The aim of this search is the pressure that brings the elastic constant C11 of CdS (zinc blende) to 82.8 GPa within 1.0 GPa. All runs use PBEsol in VASP 6.6.1. My runs are restricted to 0, 2, 4 and 6 GPa.

My first calculation was at 0 GPa. The result is 74.8 GPa. First run: extreme setting, value too low. Remaining settings lie on one side. Run at 4 GPa gives 89.2 GPa. A straight line through the last two runs reaches the target at about 2.2 GPa. The nearest available setting is 2 GPa, which gives 82.1 GPa. This is within the tolerance, so I stopped the search after three runs.